A target elastic constant C12: choosing among crystals that contain scandium

Which of 12 crystals that contain scandium has an elastic constant C12 of 37 GPa, within 7 GPa? We calculate the elastic constant C12 for one candidate at a time, with MACE-MPA-0 in MACE 0.3.16.

Here is the mean nearest-neighbour distance of each candidate, as found in earlier calculations.

```
candidate   structure  mean nearest-neighbour distance (Å)
Sc2PN          P4/mmm                                 2.48
ScTiO3           R-3c                                 2.02
Cs2KScH6        Fm-3m                                 2.34
La2ScTiO6      P4/mmm                                 2.15
Sc2O3           P-3m1                                 2.12
Sc2PBr3        P4/mmm                                 2.66
MgSc2PbO6       P-6m2                                 2.06
ScTaSi2O8       I-4m2                                 1.72
ScIn2Cu3O6      P-3m1                                 1.94
MgScSe2I        I-4m2                                 2.69
Sc4VN5           R-3m                                 2.19
ScSn3As4        Pm-3m                                 2.86
```

We can use a trend from earlier results: in crystals that contain scandium, a larger mean nearest-neighbour distance usually comes with a lower elastic constant C12. First comes Sc2O3: 150 GPa. Too high. We pick a crystal with a larger mean nearest-neighbour distance, Cs2KScH6 (2.34 Å), and get 7 GPa. The last two results give a linear estimate of about 2.29 Å for the mean nearest-neighbour distance. Of the remaining crystals, Sc4VN5, at 2.19 Å, is nearest, and it gives 114 GPa. After three runs, we stop. The results and the search rule point to a mean nearest-neighbour distance between 2.19 Å and 2.34 Å for the wanted crystal. No candidate left untried has a value there. The nearest we found was 7 GPa, for Cs2KScH6.